Using PBE in VASP, runs at several settings of the biaxial strain in the (111) plane are made until the minimum direct gap of MgTe2 (Pa-3) lies within 0.004 eV of 1.096 eV. The available settings are limited to -1.5, -0.75, 0, +0.75 and +1.5 %.

We start at 0 %, which gives 1.132 eV. This lies above the target, and the direction is not yet known. The second run, at +0.75 %, gives 1.153 eV.

A straight line through the last two runs reaches the target at about -1.29 %. The nearest available setting is -1.5 %, which gives 1.093 eV. This run is within the tolerance, and the search concludes after three runs.